Finding a target Debye temperature among crystals that contain indium

We look for a crystal with a Debye temperature of 350.69 K within 20.00 K among 12 crystals that contain indium. Each candidate gets its own PET-OMat-S calculation in UPET 0.3.1.

The candidates and their known mean atomic masses:

| candidate | mean atomic mass (u) |
|---|---|
| InNi2Sn (Heusler) | 88 |
| In4SbAs3 (Pmm2) | 101 |
| Zn2InCuS4 (I-42m) | 55 |
| In2AsP (P3m1) | 84 |
| AlInCoCu (P4mm) | 66 |
| Al2InAs2N (I-4m2) | 55 |
| ScInN2 (P2/m) | 47 |
| Al2GaIn5Te8 (C2) | 107 |
| In3Co2Ni (P-3m1) | 87 |
| InCuSn (P3m1) | 99 |
| ScGa2InB4N8 (C2) | 28 |
| Y3AlIn2N6 (P31m) | 51 |

For crystals that contain indium, earlier results link a higher mean atomic mass mostly to a lower Debye temperature. We pick candidates with this in mind. The first candidate is In4SbAs3, and its Debye temperature comes out as 217.78 K. Too low, so we turn to a lower mean atomic mass and pick In3Co2Ni (87 u). The result is 278.86 K. A linear estimate from the last two results suggests a mean atomic mass of roughly 71 u. The closest remaining candidate is AlInCoCu (66 u), which yields 343.32 K. With this the target 350.69 K is reached, and this crystal is our answer. The search uses three runs.